# Finding the strain along [0001] under uniaxial stress at which Y2ScAlO6 (R-3) reaches a given density

The target is a density of 5.069 g/cm³ for Y2ScAlO6 (R-3), within 0.006 g/cm³, and the setting to find is the strain along [0001] under uniaxial stress. The runs used PBEsol in VASP. The setup allows runs at -1.6, -0.8, 0, +0.8 and +1.6 % and at no other settings.

The first run, at 0 %, gives 5.104 g/cm³.

The value so far is too high. Since stretching a crystal usually lowers its density, the next run was +0.8 %, which gave 5.073 g/cm³.

The result is within the tolerance. The search is finished after two runs.